We look for the share of Ta replaced by Nb at which Ta (bcc) has a mean nearest-neighbour distance of 2.8699 Å. A difference of 0.0005 Å is allowed. The runs use PBE in VASP. We can only run the calculation at 0, 25, 50, 75 and 100 %. No other settings are available.

We begin with 75 % and obtain 2.8682 Å. The value is too low. We do not yet know the direction, so a second run is made at 100 %. The result is 2.8659 Å. By a straight line through the last two runs, the target lies near 57 %. The nearest setting is 50 %. It yields 2.8699 Å. The value matches 2.8699 Å within the tolerance, and no further run is needed.

Each run is shown below, in the order in which it was made.

```json
[
  {"share replaced (%)": 75, "mean nearest-neighbour distance (Å)": 2.8682},
  {"share replaced (%)": 100, "mean nearest-neighbour distance (Å)": 2.8659},
  {"share replaced (%)": 50, "mean nearest-neighbour distance (Å)": 2.8699}
]
```